### Target transverse speed of sound search in crystals of the CsCl type

Sought here is a crystal among 15 crystals of the CsCl type with a transverse speed of sound of 2.26 km/s, within 0.10 km/s. Values come from PET-OMAD-S in UPET, one candidate at a time. The table below lists the mean atomic mass of each candidate, which is already known.

\begin{tabular}{lr}
\hline
candidate & mean atomic mass (u) \\
\hline
YAu & 142.94 \\
YZn & 77.14 \\
TiBe & 28.44 \\
BaHg & 168.96 \\
BaZn & 101.36 \\
YCu & 76.23 \\
ScCu & 54.25 \\
ScAu & 120.96 \\
ScPt & 120.02 \\
BePd & 57.72 \\
CsCl & 84.18 \\
MnSi & 41.51 \\
CaCd & 76.24 \\
RbCl & 60.46 \\
LaAu & 167.94 \\
\hline
\end{tabular}

For crystals of the CsCl type, a higher mean atomic mass has mostly gone with a lower transverse speed of sound in earlier results. The choice is guided by that.

The first candidate is BaZn, and its transverse speed of sound comes out as 1.71 km/s. Too low. Turning to a lower mean atomic mass, the next candidate is YCu (76.23 u), which gives 2.31 km/s. This crystal is the one sought, matching 2.26 km/s. The search ends after two runs.